Goal: an in-plane stress of 5.169 GPa (tolerance 0.600 GPa) for Sr3Ti2O7 (I4/mmm), by adjusting the biaxial strain in the (001) plane. Method: PBE in Quantum ESPRESSO 7.5. My runs are restricted to a fixed set of settings, namely -2, -1, +1 and +2 %.

I began with a run at +1 %, which gave 2.555 GPa. The value so far is too low. Since more stretching needs more tensile stress, I moved to +2 %, which gave 4.880 GPa. The result lies within the tolerance of the target, so no further runs are needed.